## Candidates among crystals of four elements with a prescribed longitudinal speed of sound

Which of 12 crystals of four elements has a longitudinal speed of sound of 7.7 km/s, within 0.1 km/s? The longitudinal speed of sound is calculated for one candidate at a time, with PET-OMat-S in UPET. The following table lists the candidates together with their volume per atom, taken from earlier calculations.

| candidate | structure | volume per atom (Å³) |
|---|---|---|
| HfSi4GeN8 | P1 | 10.906 |
| Al2Ga6AsP7 | P3m1 | 21.224 |
| NaFeSb2O6 | R3 | 13.958 |
| NaGa2CuTe4 | I-42m | 31.580 |
| CaFe2PbO6 | P4/mmm | 11.695 |
| NaLaPI | P4/mmm | 30.441 |
| AlBAsN | P3m1 | 12.685 |
| Ga4In2As3N3 | Cm | 18.587 |
| SrTiNi2Sb2 | R3m | 21.588 |
| Al8Fe4Co3Ni | Pm-3m | 11.687 |
| HfTi2C2N | P-3m1 | 10.791 |
| Sc4Fe3CoRh4 | P2/m | 15.434 |

In the earlier results for crystals of four elements, the longitudinal speed of sound was mostly lower for crystals whose volume per atom is larger. This trend guided the order in which candidates were examined.

NaFeSb2O6 is calculated first. A longitudinal speed of sound of 4.3 km/s is obtained. A crystal with a smaller volume per atom is required, as the last value is too low. HfTi2C2N, whose volume per atom is 10.791 Å³, yields 7.7 km/s. The target of 7.7 km/s is matched within the tolerance by this crystal, and the search was closed after two runs.